Calculations with r2SCAN in GPAW 26.7.0 are used to find out at which pressure the band gap of Rb3SbBr6 (Fm-3m) equals 3.156 eV, to within 0.009 eV. Calculations are possible at 0, 1.5, 3 and 6 GPa. Settings in between these values are not covered.

At 1.5 GPa, the first calculation gives 3.120 eV. The result lies below the target. With only one run, the direction is not yet known, so the next run is placed at 3 GPa. It gives 3.076 eV.

A straight line through the last two runs reaches the target at about 0.3 GPa. The nearest available setting is 0 GPa, which gives 3.157 eV. The search is complete after three runs, because this value is within the tolerance.